We want to find the strain along [100] under uniaxial stress that brings the volume per atom of LaGa2Ag3O6 (C2/m) to 13.727 Å³, with a tolerance of 0.010 Å³, using PBEsol calculations in the unnamed code. Runs are available only at -2, -1, 0, +1 and +2 %, and no intermediate settings may be used.

The first run, at 0 %, gives 13.793 Å³.

So far the value is too high. Since stretching a crystal usually gives it more volume, the next setting should lie on the side that corrects this, and we therefore try −1 %, which gives 13.727 Å³.

That is close enough to 13.727 Å³ to meet the tolerance, and the search is therefore finished.